**Finding the pressure that gives Sb (R-3m) a chosen melting point**

Using PBEsol in VASP 6.6.1, we search for the pressure at which the melting point of Sb (R-3m) equals 745.93 K, give or take 2.00 K. Melting points come from a machine-learned potential, with a correction to PBEsol. Since calculations could be done at 0, 1.5, 3 and 4.5 GPa only, the question must be answered among these values.

The first run, at 3 GPa, gives 725.45 K.
The result lies below the target, and the direction is not yet known, so we add a run at 4.5 GPa. It gives 714.77 K.
Fitting a straight line to the last two runs puts the target at about 0.1 GPa. We take 0 GPa, as close as we can get, and find 755.69 K.
The linear estimate from the last two runs is about 1.1 GPa. The nearest setting we can use is 1.5 GPa, giving 745.21 K.
Since this is within the tolerance of the target value, the search is complete after four runs.